PBE calculations in VASP are run one candidate at a time to find which of 13 films with (100) faces that contain tin has a work function of 4.06 eV, within 0.03 eV. The table below lists the mean nearest-neighbour distance of each candidate, taken from earlier calculations.

| candidate | crystal structure | film | mean nearest-neighbour distance (Å) |
|---|---|---|---|
| Ni2CuSn(100) | Ama2 | 4.3 Å | 2.520 |
| CoNi3Si3Sn(100) | – | 8 Å, Sn at the surface | 2.307 |
| LaCu2Sn2(100) | P4/nmm | 4.5 Å | 2.725 |
| Mn2FeSn(100) | Ama2 | 4.3 Å | 2.563 |
| AuSn2Pb2(100) | Aea2 | 6.9 Å | 2.801 |
| CuAgAu2Sn2(100) | Immm | 4.1 Å | 2.708 |
| Cu3Sn(100) | Pmmn | 8.7 Å | 2.639 |
| Al3Ag2Sn3(100) | – | 10 Å, Sn at the surface | 2.843 |
| IrSnO4(100) | Cmmm | 10.0 Å | 1.999 |
| Sn(100) | I4_1/amd | 11.9 Å | 3.008 |
| NiCuAgSn(100) | Pmn2_1 | 6.7 Å | 2.669 |
| Ni3Sn(100) | Pmmn | 8.5 Å | 2.557 |
| CuAg2Sn(100) | Pmn2_1 | 9.5 Å | 2.819 |

For films with (100) faces that contain tin, earlier results indicate that the work function is mostly smaller where the mean nearest-neighbour distance is larger, which informs the choice of candidate. The first candidate is Ni2CuSn(100), with a work function of 4.54 eV. Since the result is too high, CuAgAu2Sn2(100) is chosen for its larger mean nearest-neighbour distance (2.708 Å). It gives 4.06 eV. This is within the tolerance of the target, so this crystal is the one sought.